# The lattice parameter c of crystals of space group Cm and the search for a target value

Among 9 crystals of space group Cm, we look for one whose lattice parameter c comes to 5.98 Å, with a tolerance of 0.04 Å. We compute the lattice parameter c candidate by candidate, using WC in GPAW. Before the search, we collect the known mean atomic mass of every candidate in a table.

```
candidate    mean atomic mass (u)
Al3GaAs3P                   50.80
Al3GaTe2S4                  53.41
Al3As2P                     43.63
GeC                         42.32
KPH2SeO3                    24.88
AlGa3Te2S4                  61.96
GaIn3Sb2As2                100.94
KPH2SO3                     19.02
AlGa3AsP3                   50.50
```

To choose the next candidate, I rely on earlier results for crystals of space group Cm: those with a higher mean atomic mass mostly have a larger lattice parameter c. We begin the search with AlGa3AsP3. Its lattice parameter c comes out as 6.77 Å. Because the result is too high, we move to a lower mean atomic mass and choose KPH2SO3 (19.02 u). Its result is 5.97 Å. The search stops here, after two runs, because this crystal meets the target closely enough.